A search among crystals that contain cadmium for a given minimum direct gap

The search covers 13 crystals that contain cadmium, with a minimum direct gap of 2.803 eV, within 0.100 eV, as the aim. One candidate at a time is calculated with r2SCAN+D3(BJ)-ATM in the unnamed plane-wave code. The candidates and their known mean atomic mass are these:

| candidate | mean atomic mass (u) |
|---|---|
| CdSn2O3 (C2/m) | 66.3 |
| Zn3CdSiSnO8 (R3m) | 41.7 |
| Zn3CdTe4 (P-4m2) | 102.4 |
| BeCdTeSe (Pmm2) | 82.0 |
| CdGeAs2 (I-42d) | 83.7 |
| ZnCdO2 (P-4m2) | 52.4 |
| CdCN2 (R-3m) | 38.1 |
| AlCdNO (Pmc2_1) | 42.3 |
| ZnCdC2O6 (R-3) | 29.8 |
| CdZnS2 (P-4m2) | 60.5 |
| ZnCdTe2 (P-4m2) | 108.2 |
| CdO (P4_2/mnm) | 64.2 |
| MgCdSn2P4 (I-4) | 62.3 |

The choice is guided by earlier results for crystals that contain cadmium, in which the minimum direct gap is mostly smaller where the mean atomic mass is higher.

The first candidate is Zn3CdSiSnO8, with a minimum direct gap of 1.801 eV. The result is too low, which points to a lower mean atomic mass. The next candidate is therefore ZnCdC2O6, with a mean atomic mass of 29.8 u, and it gives 4.787 eV. A straight line through the two latest results suggests a mean atomic mass near 37.7 u. The remaining crystal closest to it is CdCN2 (38.1 u), with a result of 2.817 eV. The result meets the target of 2.803 eV within the tolerance, so this is the crystal sought.